# Search over biaxial strain in its plane for a set mean nearest-neighbour distance of PbCl2 (single layer)

PbCl2 (single layer): which biaxial strain in its plane gives a mean nearest-neighbour distance of 2.9033 Å, to within 0.0020 Å? Calculations with PBEsol in VASP should answer this. Only 0, +1.5, +3 and +4.5 % can be run, and nothing else is available.

Began at 0 % and got 2.8927 Å.

As the value is too low and stretching a crystal usually moves its atoms apart, the search moves to +1.5 %. This gives 2.9021 Å. This is close enough to 2.9033 Å, so the search ends here, after two runs.